The biaxial strain in the (001) plane at which the band gap of AlGa2As3 (Imm2) reaches 1.835 eV, within 0.020 eV, was sought by calculations at the GLLB-SC level with GPAW 26.7.0. The geometries used were obtained from a preceding relaxation with PBEsol. The accessible settings are restricted to -2, -1, 0, +1 and +2 %, and no runs are possible at any other value.

The starting point was 0 %, for which 1.727 eV was found.

The first value lies below the target. To establish which way to proceed, a second run was carried out at +2 %. The result was 1.347 eV.

A straight line through the last two runs reaches the target at about -0.6 %. The nearest available setting, -1 %, was used next and gave 1.778 eV.

Although the change was in the right direction, it was insufficient. A run at -2 %, further on, yielded 1.823 eV.

This lies within the tolerance, and the search is ended.